This search looks for the share of Cd replaced by Pb that brings the volume per atom of CdHgSeS (P3m1) to 27.093 Å³, with a tolerance of 0.200 Å³, using LDA calculations run in GPAW 26.7.0. The calculations are restricted to the following settings: 0, 33.3, 66.7 and 100 %.

The initial setting is 100 %, and it gives 30.568 Å³. With the first run at the extreme setting and its value too high, there is no room to move outward. The search proceeds with 66.7 % and obtains 28.857 Å³. A straight line through the last two runs reaches the target at about 32 %. The nearest available setting is 33.3 %, which gives 27.222 Å³. This is within the tolerance, and the search ends with three runs in total.